Screening of crystals that contain tantalum for a given volume per atom

Task: find which of 8 crystals that contain tantalum has a volume per atom of 10.218 Å³, within 0.300 Å³. The volume per atom is calculated for one candidate at a time with PET-OMAD-S in UPET.

Values of mean atomic mass, available for all candidates, are given in the following table.

| candidate | structure | mean atomic mass (u) |
|---|---|---|
| Ta3MoSe6 | R3 | 111.3 |
| Ta3V2WC6 | P-6 | 75.1 |
| TaNbAsP | Cm | 94.9 |
| NaLaTa2O6 | P4/mmm | 62.0 |
| TaGe | P6_3/mmc | 126.8 |
| Li2TaVO6 | P4/m | 34.2 |
| Hf2Ta2NbC5 | Imm2 | 87.2 |
| TaNb2P3 | I4/mmm | 76.6 |

In earlier results for crystals that contain tantalum, mean atomic masses and volumes per atom mostly moved in the same direction: a higher mean atomic mass, a larger volume per atom. This trend guides the selection here. TaNb2P3 is calculated first and gives 16.020 Å³. The result is too high. Li2TaVO6, with a lower mean atomic mass (34.2 u), follows and gives 10.372 Å³. This crystal meets the target, and no further candidates need to be checked.